Here we have 15 crystals that contain hafnium. We want one whose formation energy is -3.012 eV/atom, give or take 0.100 eV/atom. The runs use PBEsol in VASP 6.6.1, one candidate at a time.

The mean atomic mass is already known for every candidate. The table lists it.

```
candidate,structure,mean atomic mass (u)
HfAu2Sn,Heusler,172.78
MgHf4ZnO10,Amm2,60.23
HfNb2Si3,Cmmm,74.76
KLaScHfO6,F-43m,49.74
Hf2TaC3,C2/m,95.66
Hf2WSiO8,Imm2,58.07
HfCo2NiSi4,Pm,58.42
Zr2HfTiSi4,Pm,65.14
HfWO5,C2,63.19
Zr2HfTiO8,P-1,44.73
Hf2N2O,P2_1/m,80.20
Zr3HfTiN5,Cm,57.01
Zr3Hf3O2,P312,105.14
SrHf2SnO6,Pmm2,65.93
HfSnO4,I4_1md,60.20
```

Earlier results hold a useful hint for crystals that contain hafnium. Those with a higher mean atomic mass tend to have a higher formation energy. So the mean atomic mass guides the search.

We start with HfWO5. The result is -2.756 eV/atom.

This is too high. So we pick a crystal with a lower mean atomic mass: Zr3HfTiN5, with 57.01 u. It gives -1.943 eV/atom.

The result for Zr3HfTiN5 moved away from the target, against the rule of thumb. So the mean atomic mass is not all that counts. We continue the search. With the result too high, I turned to Zr2HfTiO8, which has a lower mean atomic mass (44.73 u), and obtained -3.423 eV/atom.

The straight line through the last two results reaches the target at a mean atomic mass of about 48.14 u, and KLaScHfO6 (49.74 u) is closest among those left. It gives -3.009 eV/atom.

This crystal meets the target of -3.012 eV/atom. The search ends after four runs.